Calculations with PBE in VASP are used to determine the strain along [001] under uniaxial stress at which Fe2NiPt (Cmmm) attains a mean nearest-neighbour distance of 2.5983 Å, to within 0.0010 Å. The search is confined to the settings -3, -2, -1 and 0 %, since these are the only ones at which a run can be made.

The first run, at 0 %, gives 2.6012 Å. It is known that stretching a crystal usually moves its atoms apart. With the current value too high, this fixes the side on which the search must continue, and the run with −1 % returned 2.6011 Å. Since the last step moved towards the target without reaching it, the setting is carried on to −3 %, which yields 2.5675 Å. The target thus lies between the results at −3 % and −1 %, so the next run is made at −2 %, between the two. It gives 2.5939 Å. No available setting gives a result within the tolerance. The target 2.5983 Å falls between the results for the neighbouring settings −2 % and −1 %, yet both remain too far from it. Of these, −1 % comes closest, at 2.6011 Å. Interpolating linearly between them, the target would be reached near −1.4 %.